We want the strain along [11-20] under uniaxial stress that brings the volume per atom of AlGaPN (P3m1) to 16.229 Å³, give or take 0.020 Å³. Calculations with PBE, run in GPAW, are used to find it. We can run at -2.4, -1.2, 0, +1.2 and +2.4 % and at no other settings.

The first run, at 0 %, gives 16.070 Å³. Current result too low. Physically, stretching a crystal usually gives it more volume. That points towards +1.2 %, which returns 16.158 Å³. Drawing a straight line through the last two points puts the target near +2.2 %. We run the nearest available setting, +2.4 %, and get 16.243 Å³. With 16.243 Å³ at +2.4 %, the target of 16.229 Å³ is met, and the search ends after three runs.